**Locating a chosen electron affinity among films that contain zinc**

Among 9 films that contain zinc, we look for one whose electron affinity comes to 4.0 eV, allowing 0.1 eV. The electron affinity is obtained with LDA in CP2K, candidate by candidate. Geometries were taken from an earlier relaxation with PBEsol.

For every candidate the band gap is already known from earlier calculations. The table below collects these values.

| candidate | crystal structure | film | band gap (eV) |
|---|---|---|---|
| ZnCdO2(11-20) | P3m1 | 10.1 Å | 0.627 |
| ZnGeO3(11-20) | R-3 | 7.5 Å | 1.881 |
| Zn4SeS3(010) | Cm | 5.8 Å | 2.591 |
| ZnS(11-20) | P6_3mc | 3.8 Å | 3.081 |
| MgZn2O3(110) | – | 9 Å, Mg at the surface | 0.680 |
| Zn2SeS(10-10) | P6_3mc | 10.1 Å | 1.537 |
| Zn2TeS(11-20) | P3m1 | 6.1 Å | 2.080 |
| Zn3Cd2SeS4(11-20) | R3m | 7.9 Å | 1.812 |
| Zn3CdHgSe5(100) | Imm2 | 8.2 Å | 1.172 |

For films that contain zinc, earlier results link a larger band gap to a smaller electron affinity in most cases. The choice of the next candidate follows this rule.

The first candidate is ZnS(11-20), whose electron affinity comes out at 3.2 eV.

Since the value falls short of the target, the search moves to Zn2TeS(11-20), whose band gap of 2.080 eV is smaller. Its result is 3.6 eV.

According to a straight line through the two most recent results, the target corresponds to a band gap of about 1.079 eV. Of the crystals not yet calculated, Zn3CdHgSe5(100), with 1.172 eV, lies nearest, and it gives 4.3 eV.

The linear estimate from the last two results is a band gap of about 1.561 eV. Closest to this among those left is Zn2SeS(10-10) at 1.537 eV, giving 4.1 eV.

Since this falls within the tolerance, the search is complete and this crystal is the answer.